Calculations with rev-vdW-DF2 in VASP were used to find the biaxial strain in the (001) plane at which V2PbO6 (C2/m) attains a volume per atom of 14.273 Å³, within 0.020 Å³. Calculations can be performed only at the following settings: 0, +0.5, +1 and +1.5 %.

The search was begun at 0 %, where 14.229 Å³ was obtained. Because stretching a crystal usually gives it more volume, a value that is too low indicates on which side the next setting should lie. Accordingly, +0.5 % was tried, with a result of 14.342 Å³. The search was concluded without success. Neighbouring settings 0 % and +0.5 % give results on either side of 14.273 Å³, but outside the tolerance. A linear estimate puts the target at roughly +0.19 %, while the best available result is 14.229 Å³, for 0 %.